Finding a crystal with the right mean nearest-neighbour distance among crystals of four elements

Our goal is to find, among 15 crystals of four elements, a crystal with a mean nearest-neighbour distance of 2.6597 Å, to within 0.0300 Å. The mean nearest-neighbour distance is calculated with PBE in Quantum ESPRESSO, one candidate at a time. The table below gives the mean atomic mass of each candidate, which we know in advance.

| candidate | structure | mean atomic mass (u) |
|---|---|---|
| Zr2Co2BiSb | P-4m2 | 105.2 |
| Sr2VGaO6 | Fm-3m | 39.2 |
| Sr2VBiO6 | I4/m | 53.1 |
| Al2Ga2PN3 | P3m1 | 33.3 |
| Li2Be2CS | P4mm | 12.7 |
| Al4Ga4P3N5 | Pm | 34.4 |
| YSc8InN10 | P-1 | 35.2 |
| YSc2InN4 | R3m | 43.7 |
| Y6ScGaN8 | C2/m | 47.5 |
| HfSi2SnO8 | P-1 | 40.1 |
| Zn4PTe2Br | Pmm2 | 78.4 |
| Cd3TeSeS | Imm2 | 96.0 |
| AlGaCu2S4 | I-4 | 44.0 |
| Cu3Ag3Au2Sn4 | P2/m | 115.3 |
| GaFe2NiN | P4/mmm | 50.8 |

Earlier results give a useful rule for crystals of four elements: where the mean atomic mass is higher, the mean nearest-neighbour distance is mostly larger as well. We let this guide the choice.

Starting with HfSi2SnO8, the mean nearest-neighbour distance is 1.8328 Å. With the value below the target, Cu3Ag3Au2Sn4 is tried next for its higher mean atomic mass of 115.3 u. The result is 2.7115 Å. From the last two results, a straight line says we need a mean atomic mass of roughly 110.9 u. Among the remaining crystals, Zr2Co2BiSb is nearest with 105.2 u. Its result is 2.6580 Å. That matches the target of 2.6597 Å, and we can stop after three runs.